# The minimum direct gap of crystals that contain germanium and how to select by it

Consider 13 crystals that contain germanium. Using LDA in SIESTA, we calculate the minimum direct gap candidate by candidate until one reaches 4.69 eV within 0.20 eV. For each candidate, the volume per atom has been calculated before, and we gather these values in the table below.

```
candidate   structure  volume per atom (Å³)
GeS2           P3_121                 21.67
Ge3SnSe3S          Pm                 22.51
GeTe        rock salt                 25.97
ZrGe3O8         P-4m2                  9.90
Mg2SiGeO6          R3                  9.15
TiGeO4          P-4m2                  9.45
SiGe              R3m                 21.14
TiSi2GeO8        P3m1                 19.36
CdGeO3           R-3c                 10.21
SiGe2C3          P3m1                 11.55
GeSb2Te3Se        R3m                 28.61
ScGe2SbSe5       P3m1                 22.99
HfMnIrGe        F-43m                 14.12
```

For crystals that contain germanium, earlier results indicate that volume per atom and minimum direct gap mostly run against each other. A larger volume per atom tends to mean a smaller value of minimum direct gap, and we let this steer the search.

The first candidate is SiGe, and its minimum direct gap comes out as 0.74 eV. That falls short, so we pick a candidate with a smaller volume per atom, namely Mg2SiGeO6 (9.15 Å³), which yields 4.74 eV. With this result the search ends, since the crystal matches the target of 4.69 eV.